## Searching crystals of four elements for a target minimum direct gap

Looking among 16 crystals of four elements for a minimum direct gap of 3.735 eV within 0.200 eV. Minimum direct gap is calculated for one candidate at a time, with HSE06@PBE in GPAW 26.7.0. Before these runs, each structure was relaxed with PBE. Known mean atomic mass of the candidates:

```json
[
  {"candidate": "Ba2LaNbS6 (C2/m)", "mean atomic mass (u)": 70},
  {"candidate": "Na4GeCS6 (Cm)", "mean atomic mass (u)": 31},
  {"candidate": "CaHClO (P6_3mc)", "mean atomic mass (u)": 23},
  {"candidate": "LaAl2BiO6 (I-42m)", "mean atomic mass (u)": 50},
  {"candidate": "Sr2ZrHfO6 (Amm2)", "mean atomic mass (u)": 54},
  {"candidate": "Cs3SbAsI9 (P3m1)", "mean atomic mass (u)": 124},
  {"candidate": "Al3Ga3As2P4 (Pmm2)", "mean atomic mass (u)": 47},
  {"candidate": "Ba2TaBiO6 (Pmm2)", "mean atomic mass (u)": 76},
  {"candidate": "Si2GeSnO8 (Immm)", "mean atomic mass (u)": 31},
  {"candidate": "ZrZnB2O6 (R-3)", "mean atomic mass (u)": 27},
  {"candidate": "YAlBN3 (P3m1)", "mean atomic mass (u)": 28},
  {"candidate": "Pt2Sn2SeS7 (Cm)", "mean atomic mass (u)": 78},
  {"candidate": "MgCdSeS (Cm)", "mean atomic mass (u)": 62},
  {"candidate": "BaHfAl2O6 (Imm2)", "mean atomic mass (u)": 47},
  {"candidate": "SrMoGeO6 (P312)", "mean atomic mass (u)": 39},
  {"candidate": "BaSrHf2O6 (Amm2)", "mean atomic mass (u)": 68}
]
```

For crystals of four elements, earlier results link a higher mean atomic mass mostly to a smaller minimum direct gap, which guides the next choice. First candidate: Cs3SbAsI9, minimum direct gap 2.093 eV. That is too low, so the next candidate has a lower mean atomic mass: Pt2Sn2SeS7, with 78 u. It gives 1.822 eV. With Pt2Sn2SeS7 the result moved away from the target. So mean atomic mass is not all that counts, and the search continues. Since the value is below the target, Al3Ga3As2P4 is chosen for its lower mean atomic mass (47 u). Result: 2.227 eV. The result is too low, so CaHClO follows, its mean atomic mass lower at 23 u. Result 6.678 eV. By a straight line through the last two points, the target lies near 39 u in mean atomic mass. SrMoGeO6 (39 u) is nearest and gives 3.768 eV. This is the crystal sought, found after five runs.